## Matching a target volume per atom among crystals that contain nickel

We look for a volume per atom of 9.284 Å³, within 0.400 Å³, among 17 crystals that contain nickel. Each candidate is calculated in turn with PET-OMAD-S in UPET. The table below gives the known mean atomic mass of each candidate.

```
candidate,structure,mean atomic mass (u)
BaNiS2,P4/nmm,65.0
NiPdSi2,P2_1/m,55.3
NiTe,NiAs type,93.1
Lu3YNi4Sb4,P-43m,111.3
CoNiCuMo,I-4m2,69.3
CdNiO4,Imma,39.2
ZnNiAu2,P4/mmm,129.5
Ni4GeSn,P-6m2,71.0
BeNi,CsCl type,33.9
Ga3Ni5,Cmmm,62.8
CoNi2RuSi8,Cmmm,41.8
Zn2Al3Ni5,P4/mmm,50.5
NiGe,CsCl type,65.7
NiRuGe4,R-3m,75.0
NiO,P4_2/mmc,37.3
TiNi2RuSi8,Cmmm,40.9
AlNiCu,P3m1,49.7
```

The choice is guided by a trend seen earlier for crystals that contain nickel. Those with a higher mean atomic mass mostly show a larger volume per atom.

We start with CoNi2RuSi8. Its volume per atom comes out as 13.283 Å³. Above the target. Next is BeNi, with a mean atomic mass of 33.9 u, which is lower. The calculation gives 8.635 Å³. The linear estimate from the last two results is a mean atomic mass of about 35.0 u. The closest remaining candidate is NiO (37.3 u). It gives 9.520 Å³. The result is within the tolerance. This is the crystal we were searching for.